**Biaxial strain in the (0001) plane as a route to a target in-plane stress in Si5Ge3Sn2 (R3m)**

Calculations with PBE in VASP 6.6.1 serve to find the biaxial strain in the (0001) plane that brings the in-plane stress of Si5Ge3Sn2 (R3m) to -2.3 GPa, to within 0.2 GPa. Calculations are available only at -1.5, -0.75, +0.75 and +1.5 %, so the answer must be chosen from these settings.

Starting at -0.75 % gives -1.2 GPa. It is known that more stretching needs more tensile stress. The present value is too high, so the search moves to -1.5 % and obtains -2.4 GPa. With this result inside the tolerance, the search stops.